Among 9 crystals that contain aluminium, the one with a phonon-limited resistivity at 300 K of 20.53 μΩ cm is to be found, to within 0.80 μΩ cm. The candidates are calculated one at a time in the unnamed plane-wave code with PBEsol. The Drude plasma energy of each candidate is known from earlier calculations and is listed in the following table.

| candidate | structure | Drude plasma energy (eV) |
|---|---|---|
| NbAlPC | P3m1 | 4.3 |
| Al2PtMo | P4/mmm | 4.7 |
| AlGaRu2 | P4/mmm | 7.3 |
| AlCuAg | half-Heusler | 9.2 |
| NbAl2Ir | P4/mmm | 5.4 |
| SrAl2Ga2 | P-3m1 | 4.9 |
| Al4Ag | I4/m | 9.5 |
| SrAl4 | I4/mmm | 4.4 |
| TaAl3Rh2 | P4mm | 2.8 |

Earlier results for crystals that contain aluminium show that those with a higher Drude plasma energy mostly have a lower phonon-limited resistivity at 300 K. This is used to guide the choice of the next candidate.

The search is started with Al4Ag. Its phonon-limited resistivity at 300 K comes out as 6.39 μΩ cm.

The value is too low. The next candidate is therefore AlCuAg, whose Drude plasma energy of 9.2 eV is lower, and 6.00 μΩ cm is found for it.

The rule of thumb does not hold for AlCuAg: its result has moved away from the target. Other factors besides Drude plasma energy must play a part, and the search is continued. A lower Drude plasma energy should bring the value up, so AlGaRu2 is chosen, with 7.3 eV. Its result is 8.42 μΩ cm.

The result lies below the target. For this reason NbAl2Ir is taken next, as its Drude plasma energy is lower (5.4 eV). A value of 19.95 μΩ cm is obtained.

The target, 20.53 μΩ cm, is met within the tolerance, so the search ends with this crystal after four runs.